**Finding, among crystals that contain calcium, a crystal that meets a required maximum zone-centre phonon frequency without LO shift**

Among 13 crystals that contain calcium, we look for one whose maximum zone-centre phonon frequency without LO shift comes to 484 cm⁻¹ within 30 cm⁻¹, calculating the maximum zone-centre phonon frequency without LO shift with SevenNet-0+D3(BJ) in SevenNet for one candidate after another.

Earlier calculations provide the mean nearest-neighbour distance for every candidate, as collected below.

| candidate | structure | mean nearest-neighbour distance (Å) |
|---|---|---|
| Ca2HfSnO6 | P4/mmm | 2.194 |
| SrCaHf2O6 | P4/mmm | 2.215 |
| Ca2Si | Pnma | 3.002 |
| CaZrI2O2 | P4mm | 2.525 |
| Ca3Ga2Cl2O5 | I4/mmm | 2.217 |
| CaF2 | fluorite | 2.370 |
| CaZrAl2O6 | R32 | 1.938 |
| SrCa2SnF8 | P4mm | 2.242 |
| K2CaH2Br2 | P4/mmm | 2.720 |
| SrCaZr2O6 | Amm2 | 2.129 |
| SrCa2Zr2Nb2O12 | R-3m | 2.128 |
| CaHf2SnO6 | Amm2 | 2.070 |
| CaInAs | P3m1 | 2.832 |

Earlier results for crystals that contain calcium show that those with a larger mean nearest-neighbour distance mostly have a lower maximum zone-centre phonon frequency without LO shift. This guides the choice among the candidates. The search starts with SrCaHf2O6, and the result is 818 cm⁻¹. The value is above the target, and the next candidate is therefore CaZrI2O2, whose mean nearest-neighbour distance of 2.525 Å is larger. Its result is 480 cm⁻¹. That agrees with 484 cm⁻¹ within the tolerance, so this crystal is the one we were looking for.